**Which of the point defects in crystals that contain sulfur has the maximum gap near the Fermi level I want?**

Using vdW-DF-cx in SIESTA, I searched 12 point defects in crystals that contain sulfur for a maximum gap near the Fermi level of 0.51 eV, within 0.05 eV, one calculation at a time.

For each candidate, the change in volume per atom is known from earlier calculations. Here are the values.

```
candidate,crystal structure,defect,change in volume (%)
Zn4CdSe2S3,R3m,"As-doped, cell of 30 atoms",-0.26
Al3GaS6,R3,16.7% P,2.10
ScZrAgS4,Imma,"O-doped, cell of 28 atoms",-2.89
Li3NbS4,P-43m,16.7% Ga,5.60
GaInS2,P-6m2,25% Cd,-1.19
HfS2,CdI2 type,"Br-doped, cell of 27 atoms",0.82
In2SeS,R3m,"As-doped, cell of 28 atoms",0.49
GeS2,P4_2/nmc,"Se-doped, cell of 24 atoms",1.62
Mg4TeSeS2,P3m1,"12.5% As, −2% biaxial strain in the (0001) plane",0.70
Al4Se3S,R3m,"Ga-doped, cell of 32 atoms",-0.06
Zn2SeS,P3m1,5.56% Al,1.63
HfSeS,P3m1,"11.1% Ga, +1% biaxial strain in the (0001) plane",-0.74
```

Among point defects in crystals that contain sulfur, earlier results suggest that a larger change in volume per atom mostly goes with a larger maximum gap near the Fermi level. That gave me a way to choose.

First up is Li3NbS4 with 16.7% Ga, with a maximum gap near the Fermi level of 1.83 eV. Since the value is too high, I chose Ga-doped Al4Se3S, with a change in volume per atom of -0.06 %, which is smaller. The result is 1.14 eV. That is too high, so next comes a crystal with a smaller change in volume per atom: GaInS2 with 25% Cd, with -1.19 %. It gives 0.63 eV. The result is above the target, so I picked O-doped ScZrAgS4, whose change in volume per atom is smaller at -2.89 %. It gives 0.52 eV. This is the crystal I was looking for, and the search ends after four runs.